Goal for ZnSe (zinc blende): find the strain along [001] under uniaxial stress at which its volume per atom reaches 22.236 Å³, within 0.009 Å³. We calculate this with PBEsol in Quantum ESPRESSO. The available settings are limited to -2.4, -1.6, -0.8 and 0 %, and the answer must be sought among these.

Starting point 0 %, result 22.306 Å³. -0.8 % is the next setting to try, since the current value is too high and stretching a crystal usually gives it more volume. It comes out at 22.262 Å³. From a straight line through the two latest results, the target should be near -1.27 %. At -1.6 %, the closest option, the result is 22.218 Å³. The target of 22.236 Å³ falls between the results for -1.6 % and -0.8 %, two neighbouring settings, but neither is within the tolerance. The closest is -1.6 %, at 22.218 Å³. A straight line between the two results reaches 22.236 Å³ at about -1.27 %.